### Searching among films with (001) faces for a target electron affinity

The question here is which of 10 films with (001) faces has an electron affinity of 4.84 eV, within 0.09 eV. The electron affinity is calculated for one candidate at a time with PBEsol in the unnamed code.

The table below lists the band gap of each candidate, taken from earlier calculations.

\begin{tabular}{lrrr}
\hline
candidate & crystal structure & film & band gap (eV) \\
\hline
MgO(001) & rock salt & 12.6 Å & 3.71 \\
Al2Ga2SiO8(001) & C2/m & 22.4 Å & 1.78 \\
KNa2SbS4(001) & I-42m & 3.9 Å & 2.39 \\
RuWO4(001) & P-42\_1m & 5.7 Å & 0.40 \\
Th2CeO6(001) & Immm & 5.8 Å & 1.58 \\
HfO2(001) & Pbca & 5.1 Å & 3.16 \\
Te11Se(001) & C2 & 5.9 Å & 0.42 \\
NaSb(001) & P2\_1/c & 11.0 Å & 0.82 \\
Zr5Si5S4O16(001) & – & 13 Å, S at the surface & 1.33 \\
RuS2(001) & Pa-3 & 8.4 Å & 0.80 \\
\hline
\end{tabular}

For films with (001) faces, earlier results indicate that a larger band gap usually comes with a smaller electron affinity. The search uses this as a guide.

For MgO(001), the first candidate, the electron affinity comes out as 1.55 eV.

With the value too low, RuWO4(001) follows, having a smaller band gap of 0.40 eV. It gives 4.89 eV.

This crystal is therefore the one that was sought.